We have 10 crystals of two elements and want one whose maximum zone-centre phonon frequency without LO shift is 457 cm⁻¹, plus or minus 10 cm⁻¹. One candidate at a time, we calculate it with LDA in GPAW 26.7.0.

We start with the mean atomic mass, which is known for all of them.

```
candidate     structure  mean atomic mass (u)
ZnSe           wurtzite                    72
K2Se3            Cmc2_1                    63
NbSi               Cmmm                    60
PtW                Pmma                   189
CuI              P4/nmm                    95
Al2Ni      antifluorite                    38
HfSi               Cmmm                   103
SiSn               R-3m                    73
WO3           ReO3 type                    58
TiAl3            I4/mmm                    32
```

We can lean on what is known for crystals of two elements. There, those with a higher mean atomic mass have mostly shown a lower maximum zone-centre phonon frequency without LO shift, and this guides the choice.

1. Let's begin with HfSi. Its maximum zone-centre phonon frequency without LO shift is 321 cm⁻¹.
2. We're under the target, so the next candidate should have a lower mean atomic mass. WO3 has 58 u, and it comes out at 574 cm⁻¹.
3. A straight line through the last two results puts the target at a mean atomic mass of about 79 u. Of the crystals left, SiSn comes nearest with 73 u, and it gives 453 cm⁻¹.

This result falls within the tolerance, which makes this crystal the one being looked for.